# Selecting films with (010) faces by their ionisation energy

We sought the crystal among 11 films with (010) faces whose ionisation energy is 6.2 eV, within 0.1 eV. The ionisation energy was calculated for one candidate at a time with LAK in VASP. All structures were first relaxed with PBEsol, a method other than the one used here. Earlier calculations provide the band gap for every candidate. These values are given in the following table.

| candidate | crystal structure | film | band gap (eV) |
|---|---|---|---|
| AlIn2P3(010) | Imm2 | 18.2 Å | 1.84 |
| Al2SiGeO7(010) | Cm | 11.8 Å | 3.67 |
| AlGa2Sb2As(010) | Imm2 | 8.5 Å | 0.99 |
| Zn3HgS4(010) | Cm | 5.8 Å | 2.70 |
| Ge2Sb2Te5(010) | Cm | 6.0 Å | 0.40 |
| AgPS3(010) | C2/m | 13.5 Å | 1.81 |
| Al2GaInP4(010) | Cm | 3.9 Å | 2.51 |
| Ta2O5(010) | Cmmm | 6.5 Å | 2.62 |
| GeSnTe2(010) | Cm | 4.3 Å | 0.52 |
| ZrHfO4(010) | Pmmn | 7.1 Å | 4.07 |
| Mg2SnO4(010) | Pbam | 14.7 Å | 3.88 |

The search is guided by a trend seen in earlier results for films with (010) faces. In these, a larger band gap is mostly accompanied by a higher ionisation energy.

AlGa2Sb2As(010) was calculated first and gave an ionisation energy of 4.8 eV. With the result below the target, we turned to Zn3HgS4(010), whose band gap of 2.70 eV is larger. It yielded 6.4 eV. The last two results define a straight line that reaches the target at a band gap of about 2.49 eV. The nearest remaining candidate, Al2GaInP4(010) with 2.51 eV, gave 6.1 eV. It is therefore the crystal that was looked for. The search required three runs.